## Finding a target band gap among crystals that contain indium

Using TASK in GPAW, I calculate the band gap of 14 crystals that contain indium one by one until one comes to 2.31 eV, within 0.09 eV. All calculations start from structures relaxed with another method, r2SCAN. For each candidate I already have the mean atomic mass, shown in the table below.

| candidate | structure | mean atomic mass (u) |
|---|---|---|
| InCuTe2 | I-42d | 108.39 |
| In4SbP3 | Amm2 | 84.25 |
| In4AsP3 | P-43m | 78.39 |
| In8P7N | P3m1 | 71.84 |
| Al2InAs3 | I-4m2 | 65.59 |
| Ga2InSb3 | I-4m2 | 103.26 |
| InAsS4 | I-4 | 53.00 |
| YInN2 | C2/m | 57.94 |
| In2S3 | I4_1md | 65.16 |
| In2Se3 | I4_1md | 93.31 |
| ScInN2 | P-4m2 | 46.95 |
| InAgS2 | R-3m | 71.70 |
| InCuSe2 | I-42d | 84.08 |
| AlIn2As3 | Imm2 | 80.23 |

Earlier results for crystals that contain indium show that those with a higher mean atomic mass mostly have a smaller band gap. I use this to choose the next candidate.

1. For AlIn2As3, the first candidate, I get a band gap of 1.50 eV.
2. This is too low, so I take a crystal with a lower mean atomic mass next: In2S3, whose mean atomic mass is 65.16 u. It gives 3.23 eV.
3. A straight line through the last two results puts the target at a mean atomic mass of about 73.17 u. Of the candidates left, In8P7N comes nearest (71.84 u), and it gives 0.65 eV.
4. I draw a straight line through the last two points and read off a mean atomic mass of about 67.54 u. Among those left, Al2InAs3 (65.59 u) is nearest, and I get 2.32 eV.

This is the crystal I was after, which ends the search.